The aim is to find the biaxial strain in the (0001) plane at which Sb10Te3 (R-3m) has an in-plane stress of -2.10 GPa, within 0.20 GPa. Method: PBEsol in VASP. Calculations can be done at -3, -1.5, +1.5 and +3 % and at no other setting.

A run at +3 % yields 2.40 GPa.

So far the result is too high. Because more stretching needs more tensile stress, the search moves to +1.5 %, which gives 1.25 GPa.

A straight line through the last two runs reaches the target at about -2.9 %. The nearest available setting is -3 %, which gives -1.99 GPa.

The result lies within the tolerance, so no further run is needed.